We searched among 8 crystals that contain beryllium for one with an effective electron mass of 0.16 mₑ, within 0.01 mₑ, calculating the effective electron mass with PBE in GPAW for one candidate at a time. The crystal structures used in these calculations had been relaxed beforehand with PBEsol.

Earlier calculations provide the minimum direct gap for each candidate, and these values are collected in the following table.

```
candidate	structure	minimum direct gap (eV)
ZnBe3SO3	Pm	1.5
BeCd3TeSe3	P3m1	0.9
BeCd3Se2S2	P3m1	1.0
BeCdSeS	R3m	2.0
Zn3Be3Se5S	P3m1	2.1
CaBe2P2	P-3m1	1.5
ZnBeSe2	R3m	2.4
MgBe3O4	Pm	5.6
```

Since earlier results for crystals that contain beryllium show that a larger effective electron mass is mostly found where the minimum direct gap is larger, the search was directed accordingly.

For the first candidate, MgBe3O4, we obtain an effective electron mass of 0.50 mₑ. As the value lies above the target, the search continued with ZnBeSe2, which has a smaller minimum direct gap of 2.4 eV and gives 0.16 mₑ. For ZnBeSe2, we obtain 0.16 mₑ, which meets the target, so no further candidates were calculated beyond the two runs already made.